The aim is to find, among 9 crystals that contain antimony, one with a longitudinal speed of sound of 5.167 km/s, give or take 0.080 km/s. Candidates are calculated one by one with GFN1-xTB in tblite 0.8.0.

Each candidate's mean atomic mass is already available. Here they are.

<table>
<tr><th>candidate</th><th>structure</th><th>mean atomic mass (u)</th></tr>
<tr><td>In6SbAsP4</td><td>C222</td><td>84.12</td></tr>
<tr><td>Al7SbAs2P4</td><td>Cm</td><td>41.74</td></tr>
<tr><td>Ga4SbP3</td><td>Amm2</td><td>61.70</td></tr>
<tr><td>Al2Ga2SbAsP2</td><td>Pm</td><td>56.51</td></tr>
<tr><td>Ga3InSbN3</td><td>Pmm2</td><td>60.97</td></tr>
<tr><td>AlGa4SbAs4</td><td>I-4m2</td><td>72.73</td></tr>
<tr><td>Al4SbP3</td><td>Amm2</td><td>40.33</td></tr>
<tr><td>Al2Ga2SbAs3</td><td>Cm</td><td>67.49</td></tr>
<tr><td>Mo6SbSe8</td><td>R-3</td><td>88.62</td></tr>
</table>

Previous results for crystals that contain antimony point to a simple pattern. Where the mean atomic mass is higher, the longitudinal speed of sound is mostly lower, and the search follows that. For the first candidate, Ga4SbP3, the calculated longitudinal speed of sound is 5.061 km/s. That is too low, so a crystal with a lower mean atomic mass is next: Ga3InSbN3, whose mean atomic mass is 60.97 u. It gives 4.774 km/s. The value for Ga3InSbN3 drifted away from the target despite its mean atomic mass. So mean atomic mass is not all that matters, and the search carries on. Since the value falls short, we turn to Al2Ga2SbAsP2, with a lower mean atomic mass of 56.51 u. The result is 5.139 km/s. This is the crystal we were looking for, found after three runs.